This record addresses the following question: which of 9 crystals of space group R-3m that contain carbon has a density of 5.111 g/cm³, within 0.100 g/cm³? The density is calculated for one candidate at a time with PET-OMat-S in UPET. Listed below is the mean atomic mass of each candidate, which is known beforehand.

```json
[
  {"candidate": "Ti4VC5", "mean atomic mass (u)": 30},
  {"candidate": "V2CN", "mean atomic mass (u)": 32},
  {"candidate": "CaAs2C", "mean atomic mass (u)": 50},
  {"candidate": "Ta3Al4C6", "mean atomic mass (u)": 56},
  {"candidate": "TiVC2", "mean atomic mass (u)": 31},
  {"candidate": "HfNb4C5", "mean atomic mass (u)": 61},
  {"candidate": "Ta2SiC", "mean atomic mass (u)": 100},
  {"candidate": "Ga4C3", "mean atomic mass (u)": 45},
  {"candidate": "FeCoC4", "mean atomic mass (u)": 27}
]
```

The choice of candidate is guided by earlier results for crystals of space group R-3m that contain carbon: where the mean atomic mass is higher, the density is mostly higher as well.

The search starts with TiVC2, which gives 5.335 g/cm³.

To bring the result down, a crystal with a lower mean atomic mass is chosen, namely Ti4VC5 at 30 u, and it yields 5.054 g/cm³.

This crystal is the one that was sought, and the search ends here.